For SnO2 (C2/m), the share of Sn replaced by Zr is to be found at which the mean nearest-neighbour distance equals 2.002 Å within 0.001 Å. To this end, a series of calculations is performed in the unnamed plane-wave code with r2SCAN. Runs were possible at 0, 25, 50, 75 and 100 % only, and the discussion below is confined to these settings.

A first run is made at 0 %, yielding 1.987 Å.

The value obtained at the extreme setting used first is too low. This leaves only the settings on one side to be examined, beginning with 25 %, for which the calculation gives 1.991 Å.

The straight line defined by the last two results crosses the target at roughly 94 %. The run at 100 %, the nearest setting, gives 2.006 Å.

A straight line through the last two results reaches the target at about 80 %. The nearest available setting is 75 %, which gives 2.002 Å.

This is sufficiently close to the target value of 2.002 Å, and the search ends here.